To find where the density of GaInAsP (Cm) comes to 5.07 g/cm³, within 0.01 g/cm³, we vary the share of As replaced by Sb and calculate each setting with PBEsol in VASP 6.6.1. Only the settings 0, 33.3, 66.7 and 100 % are available for calculation.

Starting at 66.7 %, we get 5.17 g/cm³. We are above the target but cannot yet tell which way to move, so the next run uses 0 % and returns 5.02 g/cm³. Fitting a straight line to the last two runs, we expect the target at about 22 %. The run at 33.3 %, the nearest setting, returns 5.09 g/cm³. Neither 0 % nor 33.3 % hits the target within the tolerance, although these neighbouring settings bracket 5.07 g/cm³. The closest result belongs to 33.3 %, at 5.09 g/cm³. Drawing a straight line between the two gives an estimate of about 24 % for where the target lies.

For reference, the table gathers all of these runs in the order they happened.

| share replaced (%) | density (g/cm³) |
|---|---|
| 66.7 | 5.17 |
| 0 | 5.02 |
| 33.3 | 5.09 |